A crystal with the wanted ionisation energy, picked from single layers that contain antimony

Task: among 12 single layers that contain antimony, find one with an ionisation energy of 4.781 eV to within 0.070 eV. Candidates are calculated one after another with HSEsol in VASP. The crystal structures were relaxed beforehand with PBE. Each candidate's band gap is known from previous calculations and listed below.

```
candidate      band gap (eV)
Ge2Sb2S5               0.969
Sb2Te2S                1.033
ScSb3Te6               1.151
Bi2Sb2Te3SeS2          0.943
Sc3SbTe6               1.091
BiSbBr6                3.220
MnBiSbTe4              1.039
BSb                    0.617
Sc2Sb2Te3SeS2          1.193
BiSbI6                 2.873
BiSb3Te2Se4            1.202
BiSb3Te2Se2S2          1.333
```

In earlier results for single layers that contain antimony, those with a larger band gap mostly showed a higher ionisation energy. So we lean on the band gap when choosing.

Sb2Te2S goes first and gives 5.375 eV.

Since the value exceeds the target, the next candidate is Bi2Sb2Te3SeS2, whose band gap is smaller at 0.943 eV. Its result is 5.763 eV.

That went the wrong way for Bi2Sb2Te3SeS2. Band gap clearly isn't the whole story, but the search goes on. Since the value exceeds the target, the next candidate is BSb, whose band gap is smaller at 0.617 eV. Its result is 4.826 eV.

That matches 4.781 eV within the tolerance, so this is our crystal.